### Finding the biaxial strain in the (100) plane that gives Ti5Te2Se2 (C2/m) a chosen volume per atom

The question here is at which biaxial strain in the (100) plane the volume per atom of Ti5Te2Se2 (C2/m) reaches 18.381 Å³, within 0.040 Å³. We answer it with PBEsol calculations in the unnamed code. Keep in mind that runs are possible only at -3.6, -2.4, -1.2 and 0 %, and at no other setting.

We begin at 0 %, which gives 18.910 Å³.

Here the physics tells us where to go: stretching a crystal usually gives it more volume. Our value is too high, so we step to -1.2 % and get 18.629 Å³.

If we draw a straight line through the last two points, it hits the target near -2.3 %. So we run at -2.4 %, the closest available setting, and get 18.357 Å³.

That falls within the tolerance, so we are done.